### On the biaxial strain in the (001) plane required for a chosen density in Al5Ga3N8 (Cm)

This search looks for the biaxial strain in the (001) plane at which the density of Al5Ga3N8 (Cm) equals 4.41 g/cm³, with a tolerance of 0.01 g/cm³. The calculations are done with PBEsol in VASP. Results can be obtained at -1.5, -1, -0.5 and 0 %, but not at intermediate settings.

Run one is made at 0 % and gives 4.38 g/cm³.

So far the result is too low. It is known that stretching a crystal usually lowers its density. The search therefore moves to -1 %, which gives 4.44 g/cm³.

A straight line through the last two runs reaches the target at about -0.50 %. The nearest available setting is -0.5 %, which gives 4.41 g/cm³.

With the target at 4.41 g/cm³, the result falls within the tolerance. The search therefore stops.